Here's the question: at which pressure does the lattice parameter c of LuYGa2O6 (I-42m) reach 7.583 Å, to within 0.003 Å? We answer it with PBE calculations in VASP 6.6.1. Before guessing, remember that the setting can only be 0, 2.5, 5, 7.5 and 10 GPa, because those are the runs we are able to do.

We start at 0 GPa and get 7.625 Å. So far the result is too high. We know that pressure usually shortens the lattice parameters. That points us to 2.5 GPa, which comes out at 7.612 Å.

A linear estimate from the last two runs points to about 8.1 GPa. Taking the nearest available setting, 7.5 GPa, we get 7.584 Å. Close enough to 7.583 Å, and the search ends after three runs.